The question for GeSn (zinc blende) is at which pressure its maximum zone-centre phonon frequency without LO shift reaches 242.9 cm⁻¹, within 1.0 cm⁻¹. I am answering it with PBEsol calculations in VASP. My runs are restricted to 0, 1.5, 3, 4.5 and 6 GPa.

My first calculation was at 6 GPa. The result is 256.8 cm⁻¹. Since the first value, taken at one end of the available settings, was too high, the remaining candidates all lie on a single side. Next comes 3 GPa, and it gives 243.3 cm⁻¹. Since this is within the tolerance, no further runs were needed.